**Search over biaxial strain in the (110) plane for a wanted strain normal to the plane of Li2GaPt (F-43m)**

Sought: the biaxial strain in the (110) plane at which Li2GaPt (F-43m) has a strain normal to the plane of 1.9 %, within 0.2 %. Calculations with PBEsol in GPAW. The available settings are limited to -3, -1.5, +1.5 and +3 %.

First run at +3 % gives -2.2 %. The result is too low, and a crystal that is stretched in a plane usually gets thinner across it. The search therefore continues with +1.5 %, giving -1.1 %. By a straight line through the last two runs, the target lies at about -2.6 %. Run at -3 %, the nearest available: 2.0 %. The search is complete after three runs, as this result lies within tolerance.